A Debye temperature of 190.10 K, within 20.00 K, is sought among 10 crystals of space group P2/m. Candidates are calculated one after another with PET-MAD-S 1.6 in UPET. For each candidate, the mean nearest-neighbour distance was calculated earlier. These values appear below.

```
candidate,mean nearest-neighbour distance (Å)
Y2ScGaN4,2.264
Ta6CN5,2.160
CuAu3Sn4,2.743
Y2ScInN4,2.342
CaCuAuSn2,2.762
Ta2Mo2CN,2.132
Mg3SbAs,2.733
Zr3Hf3CN5,2.265
Y2ScAlN4,2.256
Ti8CN3,2.080
```

For crystals of space group P2/m, earlier results link a larger mean nearest-neighbour distance with a lower Debye temperature in most cases. The choice of the next candidate followed this rule.

The search starts with Ti8CN3. The result is 710.38 K. The value is too high. The search moves to a larger mean nearest-neighbour distance. CaCuAuSn2, with 2.762 Å, gives 192.17 K. The crystal meets the condition. The search took two runs.